# Search over biaxial strain in the (001) plane for a set minimum direct gap in Rb2GeSe3 (C2/m)

At what biaxial strain in the (001) plane does the minimum direct gap of Rb2GeSe3 (C2/m) reach 1.549 eV, within 0.005 eV? Calculations with PBE in GPAW 26.7.0 answer this. Structures were relaxed beforehand with PBEsol. No setting other than -1.5, 0, +1.5 and +3 % is open for a run.

At 0 %, the first result is 1.588 eV. The value is above the target. A second run at +3 % is needed to find the direction. It gives 1.645 eV. By a straight line through the last two results, the target lies at about -2.1 %. -1.5 % is the nearest setting that can be used. It gives 1.549 eV. The result meets the target within the tolerance. No further runs are needed.

All runs described above are listed below in the order they were made.

<table>
<tr><th>strain (%)</th><th>minimum direct gap (eV)</th></tr>
<tr><td>0</td><td>1.588</td></tr>
<tr><td>3</td><td>1.645</td></tr>
<tr><td>-1.5</td><td>1.549</td></tr>
</table>